### Finding the biaxial strain in the (001) plane that gives MgH2 (Pbcn) a target mean nearest-neighbour distance

The task is to find the biaxial strain in the (001) plane at which MgH2 (Pbcn) has a mean nearest-neighbour distance of 1.9080 Å, within 0.0020 Å. Calculations with vdW-DF-cx in SIESTA 5.4.2 provide the answer. For this task, you pick your runs from -2, -1, 0, +1 and +2 % and from nothing else.

At -1 %, the first calculation yields 1.9138 Å.
The current value is too high. From physics we know that stretching a crystal usually moves its atoms apart, so -2 % is the sensible next choice. It yields 1.9035 Å.
The target of 1.9080 Å lies between the results for -2 % and -1 %, which are neighbours among the available settings. Neither result falls within the tolerance, so the search ends without a match. The closest is -2 % with 1.9035 Å, and linear interpolation puts the target at about -1.6 %.